# Finding the share of Se replaced by S that gives Bi2Te2Se (single layer) a target film height

Which share of Se replaced by S gives Bi2Te2Se (single layer) a film height of 7.286 Å, to within 0.009 Å? Runs with PBE in Quantum ESPRESSO settle the question. For this task, you pick your runs from 0, 33.3, 66.7 and 100 % and from nothing else.

You start at 66.7 % and obtain 7.155 Å. That is too low, and one run does not show which way to go, so the second run uses 33.3 %. It gives 7.218 Å. The value moved toward the target but did not reach it. You continue to 0 % and get 7.282 Å. This lies within the tolerance, so the search stops.

For reference, the table below repeats each run from this section in the order in which it was performed.

| share replaced (%) | height (Å) |
|---|---|
| 66.7 | 7.155 |
| 33.3 | 7.218 |
| 0 | 7.282 |